At which pressure does the lattice parameter a of WMoO6 (P4/mmm) come to 3.7977 Å, within 0.0030 Å? Calculations with PBE, run in VASP 6.6.1, are used to answer this. No settings other than 0, 2.5, 5, 7.5 and 10 GPa are available for runs.

At 0 GPa, the first result is 3.8270 Å. The value so far is too high. Since pressure usually shortens the lattice parameters, 2.5 GPa was run next. It gave 3.8129 Å. A straight line through the last two runs reaches the target at about 5.2 GPa. The nearest available setting, 5 GPa, gives 3.7995 Å. This is within the tolerance of the target, and the search ends.